## The strain along [100] under uniaxial stress required for a chosen band gap in BaCaTi2O6 (Imm2)

Target: a band gap of 2.36 eV for BaCaTi2O6 (Imm2), give or take 0.01 eV. The setting to find is the strain along [100] under uniaxial stress. Calculations are done with PBE in VASP 6.6.1. The available settings are -3, -2, -1 and 0 %. There are no runs at any other setting.

First run, at 0 %: 2.46 eV. Too high at an extreme setting means the search can only move one way. The next run uses -2 % and returns 2.39 eV.

A linear estimate from the last two runs gives about -2.9 %. The closest available setting is -3 %, and it gives 2.36 eV. This lies within the tolerance of the target, and the search is done.